Among 15 crystals that contain indium, a crystal with a band gap of 0.69 eV within 0.06 eV is sought. The candidates are calculated one after another with PBEsol in CP2K 2026.2. The calculations were carried out on structures that had already been relaxed with PBE. The table below lists the known mean atomic mass of each candidate.

```
candidate    structure  mean atomic mass (u)
In4NiAg           I422                 104.3
In3SbAsN          P3m1                  92.5
Li5In3O4            Pm                  36.9
GaInP2          Pmc2_1                  61.6
Sc4AlInN6         Cmmm                  33.8
YIn3N4            Cmmm                  61.2
Ga3InO6             Cm                  42.0
InAg3O2           Pmma                  78.4
ScGaInN3          C2/m                  45.3
In5Sb4As          Imm2                 113.6
Al4In           I4/mmm                  44.5
InB2Sb3           Imm2                  83.6
YSc2Al2InN6         C2                  36.0
In2O3             R-3c                  55.5
AlInSbP             Cm                  73.6
```

In earlier results for crystals that contain indium, crystals with a higher mean atomic mass were mostly found to have a smaller band gap, and this was taken into account in choosing the next candidate.

The first candidate is In3SbAsN, for which a band gap of 0.00 eV is obtained. The value is too low, and GaInP2, having a lower mean atomic mass of 61.6 u, is therefore examined. It gives 0.69 eV. The target of 0.69 eV is reached within the tolerance, and the search was completed after two runs with this crystal.